### A wanted band gap for Mg4HfSiO8 (C2/m) by adjusting the pressure

Calculations with revPBE in SIESTA are used to find the pressure at which the band gap of Mg4HfSiO8 (C2/m) equals 3.49 eV within 0.01 eV. The calculations start from structures already relaxed with r2SCAN. The available settings are 0, 4, 8, 12 and 16 GPa. No other setting can be run.

The first run, at 0 GPa, gives 3.42 eV. The first run used the setting at one end of the range, and its result was too low. Only settings on one side remain, so the next run used 4 GPa, which gave 3.49 eV. Since the result is within the tolerance, the search ends.